### The bulk modulus of crystals of four elements and a search for a target value

Which of 10 crystals of four elements has a bulk modulus of 82.52 GPa, within 5.00 GPa? Calculations in UPET with PET-OMat-S answer this, one candidate after another.

Earlier calculations give the volume per atom of each candidate. The table lists them.

```json
[
  {"candidate": "YHfNbAl (Pmm2)", "volume per atom (Å³)": 21.692},
  {"candidate": "Ce4MnFe3Si4 (P-4m2)", "volume per atom (Å³)": 18.215},
  {"candidate": "Ru2Sb2TeS (P2_1)", "volume per atom (Å³)": 20.748},
  {"candidate": "SrHfRu2Ge2 (Pmn2_1)", "volume per atom (Å³)": 19.488},
  {"candidate": "FeCoNi6B4 (Amm2)", "volume per atom (Å³)": 8.746},
  {"candidate": "LaCoAuGe2 (I-4m2)", "volume per atom (Å³)": 19.438},
  {"candidate": "Ni5Ir3Si6Ge2 (Pm)", "volume per atom (Å³)": 13.574},
  {"candidate": "CaLaSn5Pb (Pmm2)", "volume per atom (Å³)": 28.097},
  {"candidate": "ZrHfPd2Sn2 (P-4m2)", "volume per atom (Å³)": 21.582},
  {"candidate": "K3BaSe2Br (P4/mmm)", "volume per atom (Å³)": 41.542}
]
```

We use a rule from earlier results for crystals of four elements. In these crystals, the bulk modulus mostly falls as the volume per atom rises. So a larger volume per atom points to a lower bulk modulus. The search begins with FeCoNi6B4, which gives 248.14 GPa. This is above the target. A larger volume per atom should help. CaLaSn5Pb has a volume per atom of 28.097 Å³, and its result is 46.63 GPa. The last two results define a straight line. That line reaches the target at a volume per atom of about 24.650 Å³. Of the candidates left, YHfNbAl is nearest (21.692 Å³). It yields 82.31 GPa. The value meets the target of 82.52 GPa. The search ends with this crystal.